# Finding the biaxial strain in the (0001) plane at which Al2AsP (R3m) reaches a set in-plane stress

For Al2AsP (R3m), find the biaxial strain in the (0001) plane at which the in-plane stress comes to 2.5 GPa within 0.3 GPa. Each run is a calculation with GFN1-xTB in tblite. Runs can be done only at -2.4, -1.2, +1.2 and +2.4 %.

A first calculation at -1.2 % yields -1.9 GPa. The value so far is too low. Since more stretching needs more tensile stress, the next setting is +2.4 %, which gives 3.1 GPa. Between -1.2 % and +2.4 % the result crosses the target, so the next run is at +1.2 %. It gives 1.7 GPa. Neither +1.2 % nor +2.4 % gives a result within the tolerance, although the target of 2.5 GPa lies between them and no setting exists in between. The nearer one is +2.4 %, which gives 3.1 GPa. Interpolating linearly, the target would be reached at about +1.9 %.